Finding which of the 11 crystals with the cubic perovskite structure has a band gap of 3.81 eV, within 0.20 eV, meant calculating the candidates one after the other, which I did with r2SCAN+rVV10 in VASP 6.6.1.

The table below lists the formation energy of each candidate, taken from earlier calculations.

\begin{tabular}{lr}
\hline
candidate & formation energy (eV/atom) \\
\hline
TiBiO3 & -2.2366 \\
RbCdF3 & -2.7439 \\
HfSnO3 & -2.6997 \\
VAlO3 & -2.2800 \\
HfGeO3 & -2.3810 \\
LaAuO3 & -1.6649 \\
NaCdF3 & -2.4865 \\
CsCdF3 & -2.7784 \\
LaCuO3 & -2.3520 \\
LaAgO3 & -1.8265 \\
AlBiO3 & -2.3515 \\
\hline
\end{tabular}

For crystals with the cubic perovskite structure, earlier results show the formation energy and band gap mostly move in opposite directions: where the formation energy is higher, the band gap is mostly smaller. That guided the choice.

The search began with HfSnO3, at 2.09 eV.

Since the result was below the target, I moved to CsCdF3, with a lower formation energy of -2.7784 eV/atom, and got 4.07 eV.

The last two results, joined by a straight line, point to a formation energy of about -2.7681 eV/atom. Among the remaining crystals RbCdF3 is closest, with -2.7439 eV/atom, and it gave 3.86 eV.

That makes this crystal the one being looked for, and the search stops here.